## Screening crystals of three elements for a target mean nearest-neighbour distance

This section searches 10 crystals of three elements for one with a mean nearest-neighbour distance of 2.0557 Å, within 0.0300 Å, calculating one candidate at a time with r2SCAN+D3(BJ) in the unnamed code. Below, each candidate appears with its known mean atomic mass.

| candidate | mean atomic mass (u) |
|---|---|
| AlB3P4 (Imm2) | 22.91 |
| WSiO4 (Cmmm) | 45.99 |
| ZrHfO4 (Pmmn) | 55.62 |
| MgPSe3 (R-3) | 58.44 |
| AlGa2N3 (Cmc2_1) | 34.74 |
| SnTeS (P4_2mc) | 92.79 |
| Mo4Se7S (Pm) | 80.72 |
| In5AsP4 (Imm2) | 77.29 |
| Ti3ReS8 (Pmm2) | 48.86 |
| MgSnO2 (P4mm) | 43.75 |

Earlier results for crystals of three elements show that those with a higher mean atomic mass mostly also have a larger mean nearest-neighbour distance. This guides the choice of candidates. For AlGa2N3, the first candidate, the result is 1.8994 Å. With the value below the target, WSiO4 is tried next for its higher mean atomic mass of 45.99 u. The result is 1.8039 Å. With WSiO4, the result moved away from the target, so factors other than the mean atomic mass play a part. The search goes on. Since the result is too low, the next candidate has a higher mean atomic mass. MgPSe3, with 58.44 u, gives 2.3005 Å. Next is ZrHfO4, with a mean atomic mass of 55.62 u, closest among the remaining candidates to the estimate of 52.30 u from a straight line through the last two results. It gives 2.0657 Å. This is the crystal that was looked for, and the search ends here.